Of 11 films that contain lithium, one with an electron affinity of 5.4 eV, within 0.1 eV, is sought. Each candidate is calculated in turn with PBE in Quantum ESPRESSO. Earlier calculations give the following values of mean nearest-neighbour distance for the candidates.

```
candidate,crystal structure,film,mean nearest-neighbour distance (Å)
Na3Li3Sb2(11-20),P3m1,5.1 Å,2.827
NaLi2Bi(0001),–,"8 Å, Na at the surface",2.864
Li2NbBiO6(11-20),R-3,5.3 Å,1.952
Li2WGeO6(11-20),R-3,7.6 Å,1.852
LiI(110),rock salt,8.5 Å,2.753
LiAg3Cl4(100),C2/m,12.8 Å,2.534
Li4AgCl5(100),I4/mmm,7.5 Å,2.343
LiNbO2(11-20),P6_3/mmc,5.8 Å,1.974
LiP5(100),Pna2_1,10.5 Å,2.273
LiNbO3(11-20),R3c,7.8 Å,1.879
LiPbIO(010),C2/m,8.1 Å,2.145
```

In earlier results for films that contain lithium, the electron affinity is mostly smaller where the mean nearest-neighbour distance is larger. This is used to select among the candidates.

Run 1, LiNbO3(11-20): 4.1 eV. The result falls short of the target. Next: Li2WGeO6(11-20), whose mean nearest-neighbour distance is smaller (1.852 Å). Result: 5.3 eV. This meets the target of 5.4 eV, so the search ends with this crystal.